Calculations with LDA in VASP are used to determine the volume per atom at which Ga (Pm-3m) has a pressure of -4.1 GPa, within 0.8 GPa. Runs can be carried out at 15.915, 16.638, 18.085, 18.808 and 20.046 Å³, and at no other settings.

The search begins at 18.808 Å³, where the result is -2.2 GPa. It is known that a smaller volume means a higher pressure. With the current value too high, the search therefore continues at 20.046 Å³, where the result is -4.5 GPa. With this value inside the tolerance, no further runs are needed. By interpolation between the runs, the value of exactly -4.1 GPa corresponds to about 19.831 Å³.